**BaCd2P2 (P-3m1): adjusting the biaxial strain in the (11-20) plane to set the minimum direct gap**

Runs with PBEsol in FLEUR MaX-R8.1 were used to locate the biaxial strain in the (11-20) plane at which the minimum direct gap of BaCd2P2 (P-3m1) equals 0.71 eV to within 0.01 eV. Before these calculations, the structures had been relaxed with r2SCAN. Only -3, -1.5, 0, +1.5 and +3 % are available as settings for the runs.

A first calculation at +1.5 % returns 0.53 eV. That is too low, and one run does not show which way to go, so the second run is at 0 %. It gives 0.67 eV. The last step helped but did not go far enough. At -1.5 %, further in the same direction, the result is 0.71 eV. This is close enough to 0.71 eV, and the search ends after three runs.